# Matching a wanted density within crystals of space group P4/mmm that contain molybdenum

I searched 10 crystals of space group P4/mmm that contain molybdenum for a density of 6.94 g/cm³, with a tolerance of 0.30 g/cm³, calculating one candidate at a time with r2SCAN in GPAW.

These are the candidates and their mean atomic mass, which I already had.

```
candidate  mean atomic mass (u)
WMoSe6                       94
HfNbW2Mo4                   128
NiMo                         77
MoSiN2                       38
TiRu2Mo                      86
ReMo3                       119
Al5AgWMo                     65
Al5Mo3                       53
HfMoN2                       76
NbAl3Mo4                     70
```

Earlier results for crystals of space group P4/mmm that contain molybdenum suggest that the density is mostly higher when the mean atomic mass is higher. That guided my choice.

The first run, on TiRu2Mo, gives 9.86 g/cm³. With the value too high, the next candidate is Al5AgWMo, with a lower mean atomic mass (65 u). It yields 7.06 g/cm³. That matches 6.94 g/cm³, so this is the crystal I was after, found in two runs.